So, for MoSeS (Cm): which biaxial strain in the (100) plane brings its volume per atom to 18.676 Å³, to within 0.020 Å³? We'll work it out with PBE+D3(BJ), using VASP 6.6.1. We can only run it at 0, +0.5, +1 and +1.5 %, so those are the settings to pick from.

We start at 0 % and get 18.512 Å³.

So far the result is too low. The physics helps here: stretching a crystal usually gives it more volume. Following that, we pick +0.5 %, which comes out at 18.663 Å³.

This is close enough to 18.676 Å³, within the tolerance, so the search is done after two runs.